Search among 15 films with (11-20) faces for a surface energy of 2.55 J/m², within 0.07 J/m². Method: PET-OMat-S in UPET, one candidate per run.

Mean nearest-neighbour distance from earlier calculations, by candidate:

| candidate | crystal structure | film | mean nearest-neighbour distance (Å) |
|---|---|---|---|
| IrRuSi4(11-20) | R-3m | 7.6 Å | 2.41 |
| SnPb4Te5(11-20) | R-3m | 4.5 Å | 3.04 |
| Li4AlCu2Ag(11-20) | R-3m | 6.4 Å | 2.50 |
| InAgSe2(11-20) | R-3m | 3.9 Å | 2.49 |
| GaInAs2(11-20) | R3m | 8.3 Å | 2.52 |
| AgBiAsI(11-20) | P3m1 | 4.3 Å | 2.60 |
| Mo2N(11-20) | R-3m | 7.3 Å | 2.04 |
| Cd5Se2S3(11-20) | R3m | 6.4 Å | 2.55 |
| TiSiC2(11-20) | P3m1 | 4.8 Å | 1.88 |
| Y2ScAlO6(11-20) | P-6m2 | 7.0 Å | 1.98 |
| CoNiPd(11-20) | P3m1 | 5.2 Å | 2.42 |
| Zn5Se4S(11-20) | R3m | 8.0 Å | 2.39 |
| Cu3Au(11-20) | R-3m | 6.7 Å | 2.50 |
| AlGaIn3Sb5(11-20) | R3m | 6.8 Å | 2.78 |
| AlIn2Sb3(11-20) | P3m1 | 6.8 Å | 2.78 |

For films with (11-20) faces, earlier results indicate that surface energies mostly fall as mean nearest-neighbour distances rise. Candidates are chosen accordingly. The first candidate is CoNiPd(11-20), with a surface energy of 1.87 J/m². That is too low. Next comes a crystal with a smaller mean nearest-neighbour distance: Mo2N(11-20), at 2.04 Å. It gives 2.53 J/m². This crystal satisfies the search for 2.55 J/m². Total: two runs.